Among 14 crystals that contain selenium, we look for a density of 6.11 g/cm³ within 0.20 g/cm³, running PET-MAD-S 1.6+D3(BJ) calculations in UPET for one candidate at a time. Below, we list the mean atomic mass of each candidate, available before the search.

```
candidate	structure	mean atomic mass (u)
Mo4Se3S5	Cm	65
Bi2Sb2Te3Se3	Cm	128
BiSbTe2Se	R3m	133
Al2Se2BrCl	Pmm2	55
CaZnSeS	P3m1	54
W2Se3S	P2/m	106
Zr2HfSe6	R-3	93
BiSbTeSe2	R3m	123
Mo4Se3S5	Pm	65
K4SrSe2F2	P4/mmm	49
BeCdSeS	P3m1	58
Zn3HgSe2S2	Pmm2	77
Bi4Te3Se3	R-3m	146
Bi3SbTe5Se	Pm	147
```

Among crystals that contain selenium, a higher mean atomic mass mostly goes with a higher density, according to earlier results. The search uses this to pick candidates.

The search begins with Mo4Se3S5 (Pm). Its density is 5.71 g/cm³. The last value lies below the target, so the next candidate needs a higher mean atomic mass. We choose Zn3HgSe2S2 (77 u), which gives 5.76 g/cm³. Too low. We therefore turn to Zr2HfSe6, whose mean atomic mass is higher at 93 u, and obtain 6.10 g/cm³. This crystal is the one the search looks for, so it ends here.